We want to find the share of Ta replaced by Nb at which TaC (rock salt) has a density of 12.652 g/cm³, give or take 0.300 g/cm³. To get there, we run PBE in CP2K. The runs are limited to 0, 25, 50, 75 and 100 %, with nothing in between.

Starting at 100 %, we get 7.658 g/cm³.
Here the first run already used the outermost setting and landed too low. With only one side left to try, we take 50 %, and the result is 11.008 g/cm³.
A straight line through the last two runs hits the target at about 25 %. The nearest setting we can use is 25 %, which gives 12.714 g/cm³.
That's within the tolerance of the target, so we can stop here.